At which strain along [001] under uniaxial stress does the density of CoNiPt2Si4 (Pm) equal 9.50 g/cm³, within 0.01 g/cm³? Calculations with PBE in CP2K 2026.2 settle it. The search is limited to -3, -2, -1 and 0 %. Runs cannot be made at any other setting.

A first calculation at 0 % gives 9.46 g/cm³. So far the result is too low. Since stretching a crystal usually lowers its density, the search moves to -1 %. That run gives 9.50 g/cm³. That is close enough to 9.50 g/cm³. No further runs are needed.